**Search over thickness of a film with (110) faces for a target band gap of CdTe (zinc blende)**

At which thickness of a film with (110) faces does the band gap of CdTe (zinc blende) reach 2.25 eV, within 0.03 eV? LAK calculations in VASP answer this. Structures were relaxed beforehand with PBE. You can run the calculation at 4.7, 7, 9.3 and 11.7 Å, but at no other setting.

At 7 Å, the first result is 1.85 eV. The value is too low, and with only one run the direction is open, so a second run is made at 9.3 Å. Result: 1.84 eV. Wrong direction. The run at 4.7 Å, on the opposite side, gives 2.24 eV. That meets the target 2.25 eV within the tolerance. Search complete after three runs.